We sought the biaxial strain in the (001) plane at which the maximum zone-centre phonon frequency without LO shift of AlSb (zinc blende) reached 304.17 cm⁻¹ to within 0.50 cm⁻¹, using r2SCAN calculations in GPAW. The search was limited to the settings for which runs were possible, namely 0, +1, +2 and +3 %.

We started at 0 %, which gave 314.61 cm⁻¹. With the first run at one end of the range and its value too high, the remaining settings all lay on one side. We ran +2 % next and obtained 307.71 cm⁻¹.

A straight line through the last two runs reached the target at about +3.0 %. The nearest available setting was +3 %, which gave 303.87 cm⁻¹. The value was within the tolerance, which ended the search.